Search over strain along [010] under uniaxial stress for a target mean nearest-neighbour distance in Cd5PbSe4S2 (Cm)

Which strain along [010] under uniaxial stress gives Cd5PbSe4S2 (Cm) a mean nearest-neighbour distance of 2.6528 Å, within 0.0004 Å? Runs with MACE-MPA-0 in MACE 0.3.16 are used to find it. Runs are available only at -1.5, -0.75, 0, +0.75 and +1.5 %.

The first setting is +0.75 %. It gives 2.6593 Å. So far the result is too high. Because stretching a crystal usually moves its atoms apart, the search moved to 0 %. That run gave 2.6571 Å. A straight line through the last two runs reaches the target at about -1.47 %. The nearest available setting is -1.5 %. It gives 2.6531 Å. No further runs are needed. The tolerance is met.